**Search over biaxial strain in the (001) plane for a target volume per atom in WO3 (P-42_1m)**

The task for WO3 (P-42_1m) is to find the biaxial strain in the (001) plane that brings its volume per atom to 14.240 Å³, within 0.010 Å³, using PBE calculations in VASP 6.6.1. Only -2, -1, 0, +1 and +2 % are available as settings for the runs.

A first run is made at 0 % and gives 14.349 Å³.

With the value too high and the fact that stretching a crystal usually gives it more volume, -1 % is the next setting to run. It yields 14.247 Å³. Close enough to 14.240 Å³. Done after two runs.